The question here is at which pressure the Fermi velocity of TaS2 (R-3m) reaches 7.08 ×10⁵ m/s, within 0.01 ×10⁵ m/s. We answer it with HSE06+D3(BJ) calculations in VASP. All calculations start from crystal structures relaxed with r2SCAN+D3(BJ). The available settings are limited to 0, 2, 4 and 6 GPa.

Our first try is at 0 GPa, which gives 6.78 ×10⁵ m/s. The first run already used a setting at one end of the range, and its result came out too low. That leaves only the settings on one side, so the next run uses 2 GPa, which gives 6.92 ×10⁵ m/s. A straight line through the last two runs reaches the target at about 4.3 GPa. The nearest setting available is 4 GPa, which gives 7.01 ×10⁵ m/s. A linear estimate from the last two runs points to about 5.6 GPa. The nearest setting we can use is 6 GPa, and it gives 7.08 ×10⁵ m/s. The result is close enough to the target, so we are done after four runs.